## Screening crystals of space group Cmmm for a set value of Debye temperature

This search runs through 11 crystals of space group Cmmm to find a Debye temperature of 498.7 K, allowing 10.0 K. Calculations with PET-MAD-S 1.6 in UPET are done for one crystal at a time.

The mean nearest-neighbour distance of each candidate is known from earlier calculations and is listed below.

| candidate | mean nearest-neighbour distance (Å) |
|---|---|
| InAg2Sn | 3.0874 |
| InSbS2O2 | 2.1946 |
| TiWO4 | 1.9612 |
| Nb2V2CN3 | 2.1103 |
| Nb2WMo | 2.7870 |
| WMo | 2.7393 |
| Hf2W | 2.8323 |
| CuAsF4 | 2.0856 |
| W4C3 | 2.1502 |
| W2MoSe9 | 2.4456 |
| La3Pb7 | 3.3560 |

In earlier results for crystals of space group Cmmm, the mean nearest-neighbour distance and the Debye temperature mostly move in opposite directions: a larger mean nearest-neighbour distance comes with a lower Debye temperature. The search uses this.

The search starts with InAg2Sn, which gives 151.0 K.

A value below the target calls for a smaller mean nearest-neighbour distance. The choice is Nb2V2CN3, whose mean nearest-neighbour distance is 2.1103 Å, and its result is 634.8 K.

Joining the last two results by a straight line gives a mean nearest-neighbour distance of about 2.3852 Å for the target. W2MoSe9, whose mean nearest-neighbour distance is 2.4456 Å, is the nearest remaining choice and gives 226.1 K.

By a linear estimate from the last two results, the target corresponds to a mean nearest-neighbour distance near 2.2220 Å. InSbS2O2, with 2.1946 Å, is the closest remaining candidate and gives 355.0 K.

This is too low, so a crystal with a smaller mean nearest-neighbour distance is next: W4C3, with 2.1502 Å. It gives 492.7 K.

The target was 498.7 K. This crystal meets it within the tolerance, so the search stops here.